A chosen lattice parameter a sought among crystals of space group Pm-3m that contain nitrogen

For 10 crystals of space group Pm-3m that contain nitrogen, the aim was to find one with a lattice parameter a of 5.164 Å, within 0.040 Å. The lattice parameter a was obtained one candidate at a time, with WC in SIESTA.

Known values of the mean atomic mass for all candidates are listed below.

| candidate | mean atomic mass (u) |
|---|---|
| HfTi3N4 | 47 |
| LaSc3N | 58 |
| Sr3SbN | 80 |
| Sr3AsN | 70 |
| Ti3AlN | 37 |
| ScAl3N4 | 23 |
| HfIn3N4 | 72 |
| YTi3N4 | 36 |
| Sr3BiN | 97 |
| NbMo3N4 | 55 |

The candidates were chosen with the help of earlier results for crystals of space group Pm-3m that contain nitrogen, in which a higher mean atomic mass mostly goes together with a larger lattice parameter a. The search was started with Ti3AlN, which gave 4.098 Å. To bring the result up, Sr3BiN was taken next, as its mean atomic mass of 97 u is higher. It gave 5.179 Å. This lies within the tolerance, and the search was stopped after two runs, with this crystal as the result.